We want to find the biaxial strain in the (001) plane at which PbSe (rock salt) has a density of 8.380 g/cm³, with a tolerance of 0.020 g/cm³. To do this, we run WC calculations in GPAW 26.7.0 at several settings. The available settings are 0, +0.75, +1.5 and +2.25 %. Any answer therefore has to be one of these values.

To start, we try +0.75 %, which gives 8.277 g/cm³.

The result so far is too low. Since stretching a crystal usually lowers its density, the next setting should lie on the side that corrects this, so we ran 0 %, which gave 8.391 g/cm³.

The value is within the tolerance, which completes the search after two runs.